# Finding a match in maximum atomic spin moment among crystals of space group Pm-3m

Among 8 crystals of space group Pm-3m, I looked for one with a maximum atomic spin moment of 3.0 μB, give or take 0.1 μB. Each candidate was calculated separately with PBEsol in the unnamed code.

Earlier calculations give the following density of states near the Fermi level for the candidates:

| candidate | DOS within 0.2 eV of the Fermi level (states/eV per atom) |
|---|---|
| Mn3AlC | 0.726 |
| Cr4C3N | 0.907 |
| Mn3GaN | 0.657 |
| Fe4N | 1.154 |
| DyRh3C | 1.924 |
| Co4N | 1.316 |
| Hf3VN4 | 0.452 |
| ErRh3C | 1.096 |

Looking at earlier results for crystals of space group Pm-3m, those with a higher density of states near the Fermi level tend to have a larger maximum atomic spin moment. I used that to pick candidates.

The first calculation is for ErRh3C. It gives 2.7 μB. Since the result is below the target, I picked a crystal with a higher density of states near the Fermi level, Fe4N with 1.154 states/eV per atom, and got 3.0 μB. It's within the tolerance, so this is the one. Total: two runs.